The question here is which pressure brings the lattice parameter b of ReMoO5 (Cc) to 4.801 Å, with a tolerance of 0.007 Å. The runs were done with SevenNet-0 in SevenNet. Keep in mind that runs can be done only at 0, 2, 4 and 8 GPa.

We start at 0 GPa and obtain 4.882 Å. So far the result is too high, and pressure usually shortens the lattice parameters. That points to 2 GPa as the next setting. It gives 4.835 Å. A straight line through the two latest results hits the target at about 3.4 GPa. The closest setting is 4 GPa, with a result of 4.797 Å. That is within the tolerance, which ends the search after three runs.